The question is which biaxial strain in the (0001) plane gives Si3Ge3N8 (R3) a minimum direct gap of 3.440 eV, allowing a deviation of 0.030 eV. I answer it with Quantum ESPRESSO 7.5, at the PBEsol level. The structures used here had been relaxed beforehand with LDA, not with the method of the calculations themselves. I can only run calculations at the following settings: -1.6, -0.8, 0, +0.8 and +1.6 %.

A first calculation at 0 % yields 3.230 eV. This lies too low, but from one point I cannot tell which way the setting should move. A second run at +1.6 % gives 2.850 eV.

A straight line through the last two runs reaches the target at about -0.88 %. The nearest setting available is -0.8 %, which gives 3.346 eV. A linear estimate from the last two runs puts the target near -1.25 %. I run at -1.6 %, the closest available setting, and get 3.421 eV. The result falls inside the tolerance, and I stop the search at this point.